For Sc3In2N5 (Immm), the share of Sc replaced by Y is sought at which the volume per atom equals 12.142 Å³ within a tolerance of 0.100 Å³. The calculations use MACE-MPA-0 in MACE. At settings other than 0, 33.3, 66.7 and 100 %, no runs could be done.

The calculation at 33.3 % serves as a starting point and gives 12.770 Å³. This value is too high. Since a single run does not indicate in which direction to proceed, a second run is made at 66.7 %. It gives 13.443 Å³. A straight line through the last two runs reaches the target at about 2 %. The nearest available setting is 0 %, which gives 12.081 Å³. This lies within the tolerance, and the search ends after three runs.